For 14 crystals that contain niobium I look for a minimum direct gap of 0.7 eV, allowing 0.1 eV. The minimum direct gap is calculated in the unnamed plane-wave code with PBE, one candidate after another.

The following table collects the mean nearest-neighbour distances of the candidates, taken from earlier calculations.

```
candidate      structure  mean nearest-neighbour distance (Å)
TaNb2VO10           Amm2                                1.816
Nb2Pd3Se8           Pbam                                2.493
LiNbO3              C2/m                                1.971
TaNbAl2Pb4O12     I4/mmm                                2.107
Ba3SrNb2O9         P-3m1                                2.178
ScNbPb2O6           Amm2                                2.042
Li7NbO6               R3                                1.935
Li2NbVO6             R-3                                1.922
LiNbS3               R3c                                2.364
Ta2NbVO10             Pm                                1.836
NaCa2Nb3O10       P4/mmm                                2.070
Ca4TaNbAl2O12     I4/mmm                                2.052
Ba2ScNbO6         P4/mmm                                2.184
ScNbO4              Cmmm                                2.008
```

Earlier results for crystals that contain niobium show that those with a larger mean nearest-neighbour distance mostly have a smaller minimum direct gap, and I use this to guide the choice.

A first calculation, for Li7NbO6, gives a minimum direct gap of 4.0 eV.

To bring the value down I take Nb2Pd3Se8, whose mean nearest-neighbour distance of 2.493 Å is larger. It yields 0.7 eV.

The search is complete after two runs, since this is the crystal sought.